Target: a density of 3.963 g/cm³ for TiSiO4 (P2/c), within 0.010 g/cm³. The setting to vary is the pressure. All runs use MS2 in VASP. The search is limited to 0, 4, 8 and 16 GPa. Runs cannot be made at any other setting.

First run: at 16 GPa, the value is 4.173 g/cm³.

So far the result is too high. Since pressure raises the density, the search moves to 8 GPa. That run gives 4.034 g/cm³.

A straight line through the last two runs reaches the target at about 3.9 GPa. The nearest available setting is 4 GPa. It gives 3.963 g/cm³.

The target is met. The search ends here, after three runs.